Searching films with (11-20) faces for a target ionisation energy

Candidates: 10 films with (11-20) faces. Wanted: an ionisation energy of 4.73 eV, tolerance 0.10 eV. The ionisation energy is computed candidate by candidate with LDA in SIESTA. Relaxation of the structures preceded these runs and used PBE. The following table gives the band gap of each candidate. All values come from earlier calculations.

| candidate | crystal structure | film | band gap (eV) |
|---|---|---|---|
| Cd2SeS(11-20) | P3m1 | 8.6 Å | 1.712 |
| BePdF6(11-20) | R-3 | 4.8 Å | 0.515 |
| Ga2In3AsP4(11-20) | R3m | 8.2 Å | 1.288 |
| GePb3C2(11-20) | P3m1 | 4.0 Å | 0.440 |
| MgAl2N2(11-20) | R-3m | 4.5 Å | 0.251 |
| ZrCdSeC(11-20) | P3m1 | 6.0 Å | 1.153 |
| Pb2SeS(11-20) | R-3m | 8.6 Å | 1.172 |
| K4BeAsP(11-20) | R3m | 8.5 Å | 0.190 |
| Li2Zn2AsP(11-20) | R3m | 8.3 Å | 1.200 |
| Ga2AsP(11-20) | R3m | 8.0 Å | 1.137 |

Among films with (11-20) faces, a larger band gap mostly goes with a higher ionisation energy. This is known from earlier results. The search uses it to pick candidates.

First: K4BeAsP(11-20). Result: 2.44 eV.

Too low. So the next pick has a larger band gap. BePdF6(11-20), with 0.515 eV, gives 9.54 eV.

A straight line through the last two results puts the target at a band gap of about 0.295 eV. MgAl2N2(11-20) comes nearest among those left, at 0.251 eV. It gives 3.91 eV.

Linear estimate: band gap about 0.289 eV. Closest left: GePb3C2(11-20), at 0.440 eV. Value: 4.77 eV.

This crystal fits. The search is complete after four runs.